The task is to find which of 9 crystals that contain potassium comes to a minimum direct gap of 4.95 eV, allowing 0.10 eV. The candidates are calculated with PBE in Elk, one at a time. The following table gives the mean atomic mass of all candidates, which is known beforehand.

```
candidate	mean atomic mass (u)
K5LiSe3 (P-62m)	48.82
KNaF2 (R-3m)	25.02
KTaSO2 (P4/mmm)	56.82
KCdCl3 (cubic perovskite)	51.57
KNaO (half-Heusler)	26.03
KNaCl2 (R-3m)	33.25
KBiO2 (R-3m)	70.02
KCl (P6_3/mmc)	37.27
K4NaCl5 (I4/m)	35.66
```

Earlier results for crystals that contain potassium show that those with a higher mean atomic mass mostly have a lower value of the minimum direct gap. This was used to guide the choice of candidates. The first candidate is KBiO2, and its minimum direct gap comes out as 1.72 eV. The value is too low. The next choice is therefore K5LiSe3, which has a lower mean atomic mass of 48.82 u, and its result is 1.42 eV. Against the rule of thumb, K5LiSe3 gives a value further from the target. So the mean atomic mass is only a rough guide, and more candidates are tried. Since the result is below the target, a crystal with a lower mean atomic mass is chosen next. This is KNaF2, whose mean atomic mass is 25.02 u, and it gives 5.93 eV. A linear estimate points to a mean atomic mass of about 30.19 u. Among the remaining crystals, KNaCl2 is closest (33.25 u). For it, 4.95 eV is found. This matches the target of 4.95 eV within the tolerance, so the search among the crystals ends here.